**How to screen crystals that contain germanium for a target mean nearest-neighbour distance**

Using MACE-MPA-0 in MACE 0.3.16, we will calculate the mean nearest-neighbour distance of 11 crystals that contain germanium one by one until we find one at 2.42 Å, allowing a deviation of 0.03 Å. To guide the choice, the table below gives the known mean atomic mass for every candidate.

```
candidate          mean atomic mass (u)
GeSn2C2 (R3m)                        67
ZrSiGeN4 (Pm)                        35
Pt8Si7Ge (Pm)                       114
SrCu2Ge2 (I4/mmm)                    72
Si7Ge9 (P3m1)                        53
Ge11Sn5 (Pmm2)                       87
HfTiGe2 (Pmma)                       93
HfGeO4 (I-4m2)                       53
CrCo2Ge (Heusler)                    61
Y2SiGeO7 (Pm)                        36
HfTiGeO6 (Imm2)                      44
```

For crystals that contain germanium, earlier results show a common pattern: when the mean atomic mass is higher, the mean nearest-neighbour distance is mostly larger as well. Let's use that to pick candidates. First on the list is Y2SiGeO7, which gives a mean nearest-neighbour distance of 1.79 Å. This is too low, so a crystal with a higher mean atomic mass is taken next: Ge11Sn5, with 87 u. It gives 2.53 Å. Using a straight line through the two latest results, the estimate is a mean atomic mass of about 79 u. Of the candidates left, SrCu2Ge2 (72 u) is closest, and its result is 2.66 Å. Here SrCu2Ge2 breaks the rule of thumb, since its result lies further from the target. This shows that mean atomic mass is not everything, so we keep searching. Because the result is too high, we choose Si7Ge9, whose mean atomic mass of 53 u is lower. Its result is 2.41 Å. Here we have found the crystal we wanted, after four runs.